Task: among 12 crystals that contain carbon, identify one whose bulk modulus is 51.59 GPa to within 8.00 GPa. The bulk modulus is obtained with PBEsol calculations in the unnamed plane-wave code, one crystal at a time.

From earlier calculations, the formation energies of the candidates are as follows.

```
candidate  structure  formation energy (eV/atom)
Ge3C            P3m1                        0.56
V3Al2WC2        P3m1                       -0.47
HfTi3C4       P4/mmm                       -0.90
Nb3Al3C5    P6_3/mmc                       -0.32
NaIn2TlC2      P-6m2                        0.85
NbAlC            R3m                       -0.28
Ti2NbCN2        I4mm                       -1.41
AlWAsC          P3m1                        0.35
Si7PbC8           Pm                        0.04
TiNbC            R3m                       -0.61
HfTa3C4       I4/mmm                       -0.78
Zr4Al2CN       P-3m1                       -0.96
```

For crystals that contain carbon, earlier results show the bulk modulus is mostly lower where the formation energy is higher. That points the way.

First, TiNbC: 183.84 GPa.

Too high. We therefore take AlWAsC, whose formation energy is higher (0.35 eV/atom), and obtain 146.63 GPa.

The result is too high, so a crystal with a higher formation energy comes next: NaIn2TlC2, with a formation energy of 0.85 eV/atom. It gives 50.81 GPa.

The result agrees with the target of 51.59 GPa within the tolerance, so this is the crystal sought.